Among 14 crystals that contain indium, a crystal with a band gap of 1.24 eV, within 0.10 eV, was sought. Candidates were calculated one after another using vdW-DF2 in SIESTA 5.4.2. Before these calculations, the structures had been relaxed with PBEsol. Values of mean atomic mass, available in advance for all candidates, are listed here.

```
candidate   structure  mean atomic mass (u)
AlInSn4As2      P-6m2                    96
ScInN2           R-3m                    47
AlIn5As6           Cm                    88
GaInP2          I-42d                    62
AlInAs2         P-4m2                    73
Ba3In2O6       I4/mmm                    67
AlGaInN3         P3m1                    42
AlIn3PN3           Pm                    56
AlInSn4P2       P-6m2                    85
ScInSi2O7          C2                    30
ScAlIn2O6          R3                    40
Y2Sc4InN7        I4mm                    41
AlInSn4O2       P-6m2                    81
ScAl2In3N6       C2/m                    44
```

In earlier results for crystals that contain indium, a smaller band gap was mostly found where the mean atomic mass was higher. This trend guided the search.

1. The first calculation, for ScInSi2O7, gave 3.58 eV.
2. The value was too high. The search moved to a higher mean atomic mass with AlInAs2 (73 u), which gave 0.75 eV.
3. A straight line through the last two results gave about 66 u for the mean atomic mass at the target. The candidate left closest to this was Ba3In2O6, at 67 u, and it gave 0.98 eV.
4. The last two results, joined by a straight line, suggested a mean atomic mass of about 60 u. The next run was therefore for GaInP2, at 62 u, and gave 1.22 eV.

This crystal was accepted as the one sought, which ended the search.